### Determination of the biaxial strain in the (110) plane at which Mg2NiAu (P4/mmm) attains a prescribed volume per atom

The task is to find the biaxial strain in the (110) plane at which the volume per atom of Mg2NiAu (P4/mmm) reaches 16.53 Å³, within 0.01 Å³. This is answered by calculations with revPBE in SIESTA. A run may be performed at each of the settings -1, -0.5, 0, +0.5 and +1 %, but at no other setting.

The initial calculation at 0 % yields 16.63 Å³. The result so far is too high, and since stretching a crystal usually gives it more volume, the setting -1 % is the appropriate next step. It gives 16.53 Å³. The result agrees with the target of 16.53 Å³ within the tolerance, so the search is complete after two runs.